At what biaxial strain in the (111) plane does the mean nearest-neighbour distance of Ba2ZrPbO6 (Fm-3m) come to 2.275 Å, within a tolerance of 0.001 Å? Calculations with PET-OMat-S in UPET 0.3.1 are used to find out. Calculations for this entry are available only at -1.5, -0.75, 0, +0.75 and +1.5 %.

At 0 %, the starting point, the calculation yields 2.293 Å.

Given that stretching a crystal usually moves its atoms apart, a result that is too high calls for a move toward −0.75 %. The run there gives 2.284 Å.

A straight line through the last two runs reaches the target at about −1.50 %. The nearest available setting is −1.5 %, which gives 2.275 Å.

At −1.5 % the calculation gives 2.275 Å, which is close enough to 2.275 Å. In all, three runs were needed.